GeSb2Se4 (single layer): matching a target mean nearest-neighbour distance through the biaxial strain in its plane

Our goal was a mean nearest-neighbour distance of 2.7923 Å, within 0.0020 Å, for GeSb2Se4 (single layer). The question was which biaxial strain in its plane gave this, and we found out by calculation with rev-vdW-DF2 in VASP. We could only run calculations at -2, -1, 0, +1 and +2 %, so we limited the search to these settings.

At 0 %, the first calculation gave 2.7848 Å. We were too low at this stage. Since stretching a crystal usually moves its atoms apart, we moved to +2 %, on the side that should correct this. That run gave 2.8019 Å. A straight line through the last two runs reached the target at about +0.9 %. The nearest setting available was +1 %, which gave 2.7929 Å. This was within the tolerance, so the search stopped here.